For SnO2 (rutile), the task is to find the strain along [001] under uniaxial stress at which the minimum direct gap equals 2.725 eV to within 0.007 eV. The runs below are HSE06@PBE calculations done in GPAW. The crystal structures were relaxed beforehand with PBEsol, a different method from the one used for these calculations. Calculations are available at -1, -0.5, 0, +0.5 and +1 % and at no other settings.

The search begins with a run at -0.5 %, which gives 2.759 eV. The result lies too high. One point alone does not show the trend, so we add a run at +0.5 %, which yields 2.688 eV.

From the last two runs, a linear estimate gives about -0.02 %. The run at 0 %, the nearest setting available, yields 2.724 eV. Since this is close enough to 2.725 eV, the search is complete.